The thickness of a film with (110) faces required for Zr2Cu (I4/mmm) to have a density of states near the Fermi level of 1.0 states/eV per atom, within a tolerance of 0.1 states/eV per atom, is found through a series of PBEsol calculations in GPAW. Calculations are available only at the settings 4.5, 6.8, 9 and 11.3 Å.

The opening run is made at 4.5 Å and gives 1.6 states/eV per atom.

The value from the first run, made at the end of the available range, is too high. The search accordingly moves to the settings that remain on one side, beginning with 6.8 Å, which gives 1.4 states/eV per atom.

The direction was correct but the change too small. A run further on, at 9 Å, yields 1.3 states/eV per atom.

The value moved toward the target without reaching it, and the search continues further at 11.3 Å, which gives 1.0 states/eV per atom.

This satisfies the tolerance, which concludes the search.

The runs are summarized below in the sequence in which they were made.

| thickness (Å) | DOS within 0.2 eV of the Fermi level (states/eV per atom) |
|---|---|
| 4.5 | 1.6 |
| 6.8 | 1.4 |
| 9 | 1.3 |
| 11.3 | 1.0 |